Among 9 crystals of space group Amm2, one with a maximum atomic spin moment of 1.8 μB, within 0.2 μB, was sought. The maximum atomic spin moment was calculated for one candidate at a time with VASP at the PBE+U level. For each candidate, the volume per atom was determined in earlier calculations. These values are listed in the following table.

| candidate | volume per atom (Å³) |
|---|---|
| KV6O15F | 11.85 |
| Rb4FeCu3F12 | 15.16 |
| Na4FeCu3F12 | 13.46 |
| Ca3Gd2Co17Ge8 | 15.21 |
| SrLa3Ni2O8 | 13.46 |
| LiGd4Mg3Cd4 | 24.98 |
| V4Ni2O9F3 | 10.95 |
| SrNi2PbO6 | 11.82 |
| K4FeCu3F12 | 14.31 |

For crystals of space group Amm2, it was found earlier that the maximum atomic spin moment is mostly larger where the volume per atom is larger. This trend is used in selecting candidates.

For K4FeCu3F12, calculated first, the result was 4.4 μB.

A result above the target was obtained, so V4Ni2O9F3 was selected, having a smaller volume per atom of 10.95 Å³. The calculation gave 1.8 μB.

The target of 1.8 μB is thus met within the tolerance, and the search is concluded after two runs.